## Control of the density of TaSe2 (CdI2 type) through the biaxial strain in the (0001) plane

At what biaxial strain in the (0001) plane does the density of TaSe2 (CdI2 type) come to 9.584 g/cm³, within 0.030 g/cm³? Calculations with PBE+D3(BJ) in GPAW 26.7.0 provide the answer. I could run the calculations only at the following settings: -4.5, -3, -1.5 and 0 %.

The first run, at 0 %, gave 8.971 g/cm³. The last result was too low, and because stretching a crystal usually lowers its density, the following run used −3 %. It returned 9.369 g/cm³. According to a linear estimate, the target lies at about −4.6 %. The run at −4.5 %, as close to this as the settings allow, gave 9.563 g/cm³. Since this value lies within the tolerance, no further runs were needed, and the search took three runs in total.